The aim is to find the biaxial strain in the (001) plane at which Si3GeO8 (P2/m) has a volume per atom of 8.638 Å³ (within 0.010 Å³), using PBE calculations carried out with VASP. Runs are restricted to -1, 0, +1 and +2 %.

The first run, at 0 %, gives 8.453 Å³.
Because stretching a crystal usually gives it more volume, a result that is too low points to +1 % as the next setting. That run gives 8.544 Å³.
The linear estimate based on the last two runs is about +2.0 %. Running at the nearest available setting, +2 %, yields 8.639 Å³.
This lies within the tolerance, so the search ends here.